For In6Se5S (single layer), we vary the strain along a shortest lattice vector under uniaxial stress until the electron affinity matches 4.410 eV within 0.009 eV. All runs use r2SCAN in the unnamed code. The available settings are limited to -2, -1, 0, +1 and +2 %.

The search begins at 0 %, which gives 4.311 eV.

The value falls short of the target. To find the direction, we run a second calculation at −1 %, which gives 4.267 eV.

A straight line through the last two runs reaches the target at about +2.3 %. The nearest available setting is +2 %, which gives 4.406 eV.

We reach the target at +2 % with 4.406 eV, using three runs altogether.

The next table records the complete sequence of runs described in this section, in the order in which we made them.

```
strain (%),electron affinity (eV)
0,4.311
-1,4.267
2,4.406
```